Which of the 16 crystals that contain mercury has a mean nearest-neighbour distance of 2.42 Å, give or take 0.03 Å? I checked one candidate at a time with MACE-MPA-0 calculations in MACE.

Each candidate's mean atomic mass was known in advance:

```
candidate     structure  mean atomic mass (u)
Zn3HgSe2S2           Cm                 77.35
Mg2ZnHgTe3S        Pmm2                 91.18
Mg2Hg2SeS3          R3m                 78.12
Sr2HgN2          I4/mmm                 80.77
Hg2AsBr            R-3m                139.00
Hg4Sn2TeS5         P3m1                110.64
Mn2HgSe2S          Imm2                 83.41
Co3HgC            Pm-3m                 77.88
Cd2HgTe3           P3m1                134.70
Li4Mg3Hg          Im-3m                 37.66
BaCaHg2O4        P4/mmm                 80.32
CsRbHgPdI6        I-4m2                128.68
GaHgS2Cl           P2/m                 73.98
ZnHg3Se2S2         P3m1                111.15
Cu4Hg2GeSnS8       Amm2                 68.95
ZnHgO2             Cmmm                 74.49
```

To choose, I relied on what earlier results show for crystals that contain mercury: where the mean atomic mass is higher, the mean nearest-neighbour distance is mostly larger too.

First up was CsRbHgPdI6, with a result of 3.01 Å. With the result too high, ZnHgO2 came next because of its lower mean atomic mass (74.49 u). It gave 2.06 Å. The last two results, joined by a straight line, point to a mean atomic mass of about 95.03 u. Among those left, Mg2ZnHgTe3S is closest with 91.18 u. Its result was 2.62 Å. A linear estimate from the last two results gives a mean atomic mass of about 85.22 u. The nearest candidate still left was Mn2HgSe2S (83.41 u), which gave 2.53 Å. Since the result was too high, I moved to a crystal with a lower mean atomic mass, Zn3HgSe2S2 (77.35 u), and got 2.43 Å. This one fits, and the search ended after five runs.